Among 11 crystals of space group I4/mmm, the aim is to find one with a density of 7.00 g/cm³, within 0.40 g/cm³, by calculating the density with r2SCAN in the unnamed code for one candidate after another.

Already known for each candidate is the mean atomic mass, given in the following table.

```
candidate  mean atomic mass (u)
Ag                        107.9
S                          32.1
BaAg2As2                  100.6
SrCo2As2                   71.1
Hf                        178.5
As                         74.9
TiH3                       12.7
Sb                        121.8
Y2AlN3                     41.1
Fe                         55.8
TiPt8                     178.7
```

Earlier results for crystals of space group I4/mmm show that those with a higher mean atomic mass mostly have a higher density, which guides the choice among these candidates. The search starts with S, which gives 2.68 g/cm³. That is too low, so a crystal with a higher mean atomic mass comes next: SrCo2As2, whose mean atomic mass is 71.1 u. It gives 6.50 g/cm³. A straight line through the last two results puts the target at a mean atomic mass of about 76.2 u. Of those left, As comes nearest (74.9 u), and it gives 6.24 g/cm³. With As, the result moved further from the target, against the guide, so the mean atomic mass alone does not settle the matter. The search goes on. With the result below the target, BaAg2As2 is chosen for its higher mean atomic mass of 100.6 u. It gives 7.09 g/cm³. Since this is within the tolerance of the target value, this crystal is the one that was looked for, found after four runs.